Goal: find the biaxial strain in the (0001) plane that brings the volume per atom of ScGaN2 (P3m1) to 13.38 Å³, give or take 0.03 Å³. Method: PBE, code: VASP. Calculations can be done at -3, -1.5, 0, +1.5 and +3 %, and at no other setting.

The first run, at 0 %, gives 13.23 Å³.

The value so far is too low. Since stretching a crystal usually gives it more volume, the next setting to try is +1.5 %, which gives 13.39 Å³.

That is within the tolerance, so the search ends here.